At which biaxial strain in the (100) plane does the maximum zone-centre phonon frequency without LO shift of LiAgBrCl (P4/mmm) equal 130.3 cm⁻¹, within 1.0 cm⁻¹? Calculations with MACE-MPA-0 in MACE settle it. The search is limited to -2.4, -1.2, 0, +1.2 and +2.4 %. Runs cannot be made at any other setting.

The first run is at -2.4 %. It gives 162.0 cm⁻¹. The first run used the setting at one end of the range. Its value was too high. Only settings on one side remain. The next run uses 0 %. It gives 141.5 cm⁻¹. The last two runs suggest, on a straight line, a setting of about +1.3 %. The nearest available one is +1.2 %. At +1.2 %, the value is 133.7 cm⁻¹. The value moved toward the target but stopped short. So the next run goes further, to +2.4 %. The result is 130.1 cm⁻¹. This is within the tolerance. The search ends. Interpolated between the runs, the value would be exactly 130.3 cm⁻¹ at about +2.33 %.